## Search among strontium-doped crystals that contain arsenic for a given change in volume per atom

Among 8 strontium-doped crystals that contain arsenic, a crystal with a change in volume per atom of −1.03 % is sought, within a tolerance of 0.06 %. Each candidate is calculated in turn, with PET-OMat-S in UPET 0.3.1.

The distance to the site's neighbours of each candidate is known from earlier calculations and is listed below.

| candidate | crystal structure | defect | mean distance to neighbours (Å) |
|---|---|---|---|
| Ba2MgAs2 | Cmc2_1 | Sr-doped, cell of 30 atoms | 3.3047 |
| BaMn2As2 | I4/mmm | Sr-doped, cell of 25 atoms | 3.6456 |
| BaRh2As2 | I4/mmm | Sr-doped, cell of 25 atoms | 3.7111 |
| ThSc3As4 | Pm-3m | Sr-doped, cell of 32 atoms | 2.8576 |
| Rb2Ca2SbAs | P4mm | Sr-doped, +1.5% biaxial strain in the (001) plane, cell of 24 atoms | 4.0567 |
| BaZnCuAs2 | I-4m2 | Sr-doped, cell of 25 atoms | 3.7103 |
| InAs | zinc blende | Sr-doped, cell of 32 atoms | 2.9586 |
| K4CdAs2 | R-3m | Sr-doped, cell of 28 atoms | 3.7317 |

In earlier work on strontium-doped crystals that contain arsenic, crystals with a larger distance to the site's neighbours have mostly shown a smaller change in volume per atom. The next candidate is chosen with this in mind.

The search began with Sr-doped InAs. Its change in volume per atom came out as 2.30 %. Too high. Following the rule of thumb, Sr-doped Rb2Ca2SbAs was chosen next for its larger distance to the site's neighbours of 4.0567 Å, and it gave −1.65 %. The value lies below the target. The next calculation was for Sr-doped BaRh2As2, which has a smaller distance to the site's neighbours (3.7111 Å), and the result was −1.22 %. Drawing a straight line through the previous two results pointed to a distance to the site's neighbours of about 3.5584 Å. Among those left, Sr-doped BaMn2As2 (3.6456 Å) was closest. Its result was −1.07 %. The result matches the target of −1.03 %, so this is the crystal that was looked for. The search took four runs.